The question is which of 15 films that contain antimony has an ionisation energy of 4.896 eV, within 0.040 eV. It is answered by calculating the ionisation energy of the candidates one by one, with PBEsol in GPAW. Earlier calculations have provided the band gap of all candidates. They are collected in the following table.

```
candidate          crystal structure                     film  band gap (eV)
CuSbS2(100)                     Pnma                   12.0 Å          0.260
Al5Sb3As2(11-20)                   –  11 Å, As at the surface          1.228
Ge15Sb2N18(0001)                   –   8 Å, Sb at the surface          0.722
Ga2InSbAs2(11-20)               P3m1                    4.2 Å          1.323
Ga3SbAsP(010)                     Cm                    8.1 Å          0.923
Al2CdSnSb4(010)                   Cm                    9.0 Å          0.320
Al2Ga3Sb5(100)                  Imm2                    4.3 Å          1.154
GaSb(11-20)                 wurtzite                    8.6 Å          0.917
AlIn2Sb2As(11-20)               P3m1                   11.1 Å          0.666
B3BiSbAs(11-20)                 P3m1                    7.3 Å          0.159
LuScNi2Sb2(11-20)                R3m                    4.3 Å          0.298
Al2BSbAs2(100)                  Imm2                    7.8 Å          0.680
Sn2Sb2Te4Se(010)                  Cm                    6.1 Å          0.501
Al3Sb2P(110)                       –   13 Å, P at the surface          0.526
Sb4Te3S3(010)                     Cm                    8.2 Å          0.884
```

In earlier results for films that contain antimony, crystals with a larger band gap mostly showed a higher ionisation energy. Candidates are therefore picked with this trend in mind. The calculation is first made for Al2CdSnSb4(010), giving 4.752 eV. The value is too low. The next candidate is therefore Sn2Sb2Te4Se(010), whose band gap of 0.501 eV is larger, and 4.261 eV is found for it. The rule of thumb does not hold for Sn2Sb2Te4Se(010): its result has moved away from the target. Other factors besides band gap must play a part, and the search is continued. A larger band gap should bring the value up, so Al5Sb3As2(11-20) is chosen, with 1.228 eV. Its result is 5.259 eV. If a straight line is drawn through the last two results, the target is expected at a band gap of about 0.964 eV. The closest candidate left is Ga3SbAsP(010) (0.923 eV), for which 4.881 eV is obtained. This crystal is therefore the one that was looked for, and the search is complete.